**Screening crystals that contain aluminium by formation energy**

We want a crystal with a formation energy of -0.6300 eV/atom, to within 0.0600 eV/atom, from a list of 10 crystals that contain aluminium. The calculations, with LDA in SIESTA 5.4.2, go one candidate at a time.

For each of the candidates, the mean nearest-neighbour distance is known from previous calculations:

```
candidate       structure  mean nearest-neighbour distance (Å)
AlGa4AsP4             R3m                               2.3554
Al3NiIrRu            P4mm                               2.5112
Sc2AlInN4            P3m1                               2.0094
Al5B2Sb2As5           R3m                               2.3413
Sc2AlInN4            P2/m                               2.1639
Al5Mo                R-3c                               2.6925
Al5BN6                R32                               1.7254
TaAlIr2            P4/mmm                               2.6158
NaAlTe2             I-42d                               2.7103
Al2Ir        antifluorite                               2.5152
```

In earlier results for crystals that contain aluminium, the mean nearest-neighbour distance and the formation energy have mostly risen together, so that a larger mean nearest-neighbour distance meant a higher formation energy. The search follows this trend.

For Sc2AlInN4 (P2/m), tried first, the formation energy is -1.6794 eV/atom. The last result lies below the target, which calls for a larger mean nearest-neighbour distance. The candidate NaAlTe2, at 2.7103 Å, yields -0.6681 eV/atom. That result lies within the tolerance, which makes this crystal the one being sought. The search ends after two runs.